Finding the biaxial strain in the (0001) plane that gives LiBSe2 (P3m1) a chosen volume per atom

At which biaxial strain in the (0001) plane does the volume per atom of LiBSe2 (P3m1) reach 17.98 Å³, within 0.06 Å³? Calculations with LDA in VASP 6.6.1 answer this. Runs can be made at -1.5, 0, +1.5 and +3 % only.

A first calculation at 0 % yields 17.19 Å³. The last result was too low. In general, stretching a crystal usually gives it more volume. This led to +1.5 % as the next setting, with a result of 17.60 Å³.

A linear estimate from the last two runs puts the target near +2.9 %. The closest setting is +3 %, which gives 18.01 Å³. The value is within the tolerance of the target, so the search stopped.